## Which biaxial strain in the (001) plane brings GeO2 (rutile) to the desired minimum direct gap

The task was to determine the biaxial strain in the (001) plane that brings the minimum direct gap of GeO2 (rutile) to 1.10 eV within 0.02 eV. I used PBE in VASP 6.6.1 for this. Please keep in mind that the runs are restricted to -3, -1.5, 0, +1.5 and +3 %.

The first run, at -1.5 %, gave 1.33 eV. Since the value was too high and the direction was not yet known, I made a second run at -3 %, obtaining 1.49 eV. The last two runs, joined by a straight line, suggest about +0.7 %. At 0 %, the nearest setting available, the result was 1.20 eV. Drawing a straight line through the last two results, one arrives at about +1.0 %. The closest setting available is +1.5 %, and it gave 1.11 eV. With this result the target is met within the tolerance, after four runs.